### Screening of crystals that contain tin by shear modulus

A shear modulus of 85 GPa, within 3 GPa, is the target of this search among 14 crystals that contain tin. For each candidate, the shear modulus is obtained from a separate SevenNet-l3i5 calculation in SevenNet. Earlier calculations provide the volume per atom for each candidate. These values are collected below.

\begin{tabular}{lrr}
\hline
candidate & structure & volume per atom (Å³) \\
\hline
ThNiSn & half-Heusler & 23.6 \\
HfSnPb4Sb2O13 & Cm & 14.8 \\
KScSn2O6 & Amm2 & 13.7 \\
Ba3Zr2SnO9 & Cmmm & 15.2 \\
Ni3SnPbS2 & R-3m & 17.5 \\
Co2NiPdSn4 & P-3m1 & 18.1 \\
Sn4Se5S3 & Cm & 27.0 \\
Zr2GeSnO8 & P2/m & 12.3 \\
Cu9AuSn2 & P3m1 & 14.9 \\
SiSn3 & P-4m2 & 31.5 \\
SnSiO4 & C222\_1 & 17.5 \\
La3SnO & Pm-3m & 26.0 \\
Si4SnC5 & I-4 & 11.5 \\
CoCu5Sn6 & R-3 & 18.8 \\
\hline
\end{tabular}

In earlier results for crystals that contain tin, the shear modulus is mostly lower when the volume per atom is larger. The selection of candidates is based on this. The calculation of CoCu5Sn6 is carried out first and gives 19 GPa. This result is below the target, so a crystal with a smaller volume per atom is taken next: Si4SnC5, whose volume per atom is 11.5 Å³. It gives 123 GPa. From the last two results, a linear estimate points to a volume per atom of roughly 14.2 Å³. Among those left, KScSn2O6 is closest with 13.7 Å³. It returns 49 GPa. A linear estimate from the last two results places the target near a volume per atom of 12.6 Å³. The closest remaining candidate is Zr2GeSnO8, at 12.3 Å³, which yields 87 GPa. The target is thereby met within the tolerance, and this crystal is taken as the one looked for.